The target is a band gap of 3.01 eV for AlN (zinc blende), with a tolerance of 0.01 eV, and the setting to be varied is the shear strain ε_xy. The calculations are done with PBEsol in the unnamed plane-wave code. It should be kept in mind that the runs are restricted to the settings 0, +0.29, +0.57, +0.86, +1.14, +1.43, +1.71 and +2 %.

As a starting point, a run at 0 % yields 3.19 eV. The search began at one of the two extreme settings, and the value obtained there was too high. This leaves only the settings on a single side as options, and +0.86 % was run next. It gave 3.11 eV. Drawing a straight line through the last two runs places the target near +1.94 %. The closest setting that can be used is +2 %, and there the result is 2.97 eV. The last two runs define a straight line that crosses the target at about +1.67 %. Of the available settings, +1.71 % is closest, and it yields 3.01 eV. This is close enough to the target to end the search, which took four runs in total.

The runs discussed so far are summarised in the table below, which keeps the order in which they were performed.

| strain (%) | band gap (eV) |
|---|---|
| 0 | 3.19 |
| 0.86 | 3.11 |
| 2 | 2.97 |
| 1.71 | 3.01 |